## Memo: biaxial strain in the (0001) plane needed to reach a target volume per atom for Ge2TeS (R3m)

This memo reports a search for the biaxial strain in the (0001) plane at which Ge2TeS (R3m) has a volume per atom of 22.579 Å³, to within 0.030 Å³. All runs use PBEsol in GPAW. Only the following settings can be checked: -1.5, -0.75, 0, +0.75 and +1.5 %.

At 0 %, the starting point, the result is 22.405 Å³.

At this stage the value is too low. Given that stretching a crystal usually gives it more volume, +0.75 % is the setting to try. It returns 22.567 Å³.

That is within tolerance of the target, so the search stops here.